The thickness of a film with (10-11) faces is varied until the mean nearest-neighbour distance of Te (P3_221), calculated with LDA in VASP 6.6.1, lies within 0.0060 Å of 2.8913 Å. Calculations are available only at 5.3, 8.5, 11.6 and 14.8 Å.

The search starts at 8.5 Å, which gives 2.8493 Å. This is too low, and one run does not show which way to go, so a second run follows at 11.6 Å. It gives 2.8696 Å. The target is still further on, so 14.8 Å comes next. It gives 2.8895 Å. This meets the target of 2.8913 Å within the tolerance after three runs.